At which share of N replaced by P does the volume per atom of NaCN (Pmmn) reach 15.8 Å³, within 0.4 Å³? I answer this with r2SCAN calculations in VASP 6.6.1. You can choose among 0, 25, 50, 75 and 100 %, since these are the settings at which runs can be done.

I start at 25 % and get 17.8 Å³. This is too high, and one run does not tell me which way to go. So I make a second run at 0 %, which gives 15.6 Å³. That is within the tolerance, which ends the search.